# Finding the biaxial strain in the (111) plane at which BN (zinc blende) reaches a wanted density

Using tblite with GFN1-xTB, we search for the biaxial strain in the (111) plane at which the density of BN (zinc blende) equals 3.557 g/cm³, allowing 0.010 g/cm³. Runs can be performed at -2, -1, 0, +1 and +2 %, but not at any intermediate setting.

Our first run is at 0 % and gives 3.498 g/cm³. The value we have is too low, and stretching a crystal usually lowers its density. This places the next run at −2 %, which returns 3.627 g/cm³. The last two runs suggest, on a straight line, a setting of about −0.9 %. We use −1 % and get 3.562 g/cm³. The result falls within the tolerance, and no further runs are needed.

The runs are gathered in the table that follows, in the order they were performed.

```
strain (%)  density (g/cm³)
0                     3.498
−2                    3.627
−1                    3.562
```